# A crystal with a set substitution energy, sought among tin-doped crystals

Using SevenNet-l3i5+D3(BJ) in SevenNet 0.13.0, we calculate the substitution energy of one candidate after another from 13 tin-doped crystals until one comes within 0.2 eV of 4.9 eV.

Previous calculations provide the distance to the site's neighbours of each candidate, and the table below gathers them together.

| candidate | crystal structure | defect | mean distance to neighbours (Å) |
|---|---|---|---|
| Ga4Te2SeS | P3m1 | Sn-doped, cell of 32 atoms | 2.7600 |
| Sc2Ga2InN5 | R3m | Sn-doped, cell of 40 atoms | 2.2124 |
| Al2B3N5 | Cm | Sn-doped, cell of 30 atoms | 2.0124 |
| GaInSe2 | P6_3mc | Sn-doped, −1.5% biaxial strain in the (0001) plane, cell of 32 atoms | 2.7081 |
| Sb2Se3 | – | Sn-doped, sheet, cell of 35 atoms | 2.9239 |
| LuSc2N3 | Immm | Sn-doped, cell of 30 atoms | 2.2604 |
| AlGa3Sb4 | R3m | Sn-doped, cell of 32 atoms | 2.8160 |
| Al2Ga2InSb5 | R3m | Sn-doped, cell of 40 atoms | 2.6617 |
| ScGaIn2O6 | R3 | Sn-doped, cell of 40 atoms | 2.1483 |
| Ga3InS4 | P3m1 | Sn-doped, cell of 32 atoms | 2.5333 |
| BaAl2Si2O8 | P-3 | Sn-doped, cell of 39 atoms | 1.9382 |
| Ga2TeS2 | I4_1md | Sn-doped, cell of 30 atoms | 2.5978 |
| SiO2 | P1 | Sn-doped, cell of 48 atoms | 1.9412 |

Earlier results for tin-doped crystals show that those with a larger distance to the site's neighbours mostly have a lower substitution energy. This guides the choice of the next candidate.

First, Sn-doped Ga2TeS2 is calculated, giving 0.9 eV. That is too low, so the next candidate is a crystal with a smaller distance to the site's neighbours: Sn-doped BaAl2Si2O8, whose distance to the site's neighbours is 1.9382 Å. It gives 5.2 eV. Assuming a straight line through the last two results gives an estimated distance to the site's neighbours of 1.9842 Å. Of the candidates still open, Sn-doped Al2B3N5, with 2.0124 Å, is closest. It gives 5.0 eV. Since this agrees with 4.9 eV, the crystal sought has been found, after three runs.